We search 12 crystals of space group Cm for one whose formation energy equals −2.22 eV/atom within 0.10 eV/atom. Each candidate in turn gets a calculation with PBEsol in the unnamed plane-wave code. We know the volume per atom of each candidate from earlier calculations, and the table shows these values.

| candidate | volume per atom (Å³) |
|---|---|
| ZrHfSi2O8 | 11.622 |
| Zn3SnO4 | 12.985 |
| Mg2ZrTi3O10 | 11.819 |
| Ge2BiSbTe4Se | 29.869 |
| Mg2ZnHgS4 | 20.623 |
| Al2InB3Sb3As3 | 21.281 |
| Co2SbAs | 14.682 |
| ScGa3O6 | 10.551 |
| ZrTi2NbSi8 | 14.669 |
| Al2GaIn3N6 | 13.053 |
| In4B2AsP5 | 20.311 |
| Zn2PbTe2Se | 29.873 |

To choose among the candidates, the search uses what earlier results show for crystals of space group Cm, namely that a larger volume per atom mostly comes with a higher formation energy.

We begin with Zn2PbTe2Se and obtain −0.33 eV/atom. Too high, so we pick a crystal with a smaller volume per atom, namely In4B2AsP5 at 20.311 Å³. It yields −0.07 eV/atom. The value for In4B2AsP5 moves the wrong way. Clearly the volume per atom is not all that counts. A smaller volume per atom should bring the value down, so we try ScGa3O6 (10.551 Å³) and find −2.28 eV/atom. After three runs, ScGa3O6 gives −2.28 eV/atom and meets the target of −2.22 eV/atom.